Which biaxial strain in the (111) plane gives Y3ScCu4 (Im-3m) a volume per atom of 20.30 Å³, within 0.03 Å³? We find out by calculation with PBE in the unnamed code. Runs are available only at -1, -0.5, 0, +0.5 and +1 %.

First run: at 0 %, the result is 20.16 Å³.

So far the value is too low. We know that stretching a crystal usually gives it more volume. The search therefore moves to +0.5 %. The result is 20.29 Å³.

That result is close enough to the target of 20.30 Å³. The search stops here.